# Reaching a chosen volume per atom in CaHg (CsCl type) by adjusting the biaxial strain in the (110) plane

For CaHg (CsCl type), the biaxial strain in the (110) plane giving a volume per atom of 27.50 Å³ within 0.05 Å³ is sought through r2SCAN calculations in the unnamed code. Within this study, simulations are restricted to 0, +1, +2 and +3 %.

Initially, at +1 %, the value is 26.85 Å³. The value so far is too low. Since stretching a crystal usually gives it more volume, the next run uses +2 % and gives 27.20 Å³. Linear estimation from the last two points suggests about +2.9 %, so +3 % is run next, yielding 27.49 Å³. Agreement with the target of 27.50 Å³ is within the tolerance, which concludes the search after three runs.